The longitudinal speed of sound of InSb (zinc blende) as a function of share of Sb replaced by As: locating a target value

For InSb (zinc blende), we look for the share of Sb replaced by As that gives a longitudinal speed of sound of 3.64 km/s, accepting a deviation of 0.03 km/s. The runs are done with UPET at the PET-OMat-S level. The runs can only be carried out at the following settings: 0, 25, 50, 75 and 100 %.

The first run, at 75 %, gives 3.76 km/s. Too high. To learn the direction, we make a second run at 25 %, which yields 3.39 km/s. From a linear estimate through the two most recent runs, the target should lie at about 59 %. The next run is at 50 %, the nearest available setting, and gives 3.66 km/s. This lies within the tolerance around the target of 3.64 km/s, so the search ends after three runs.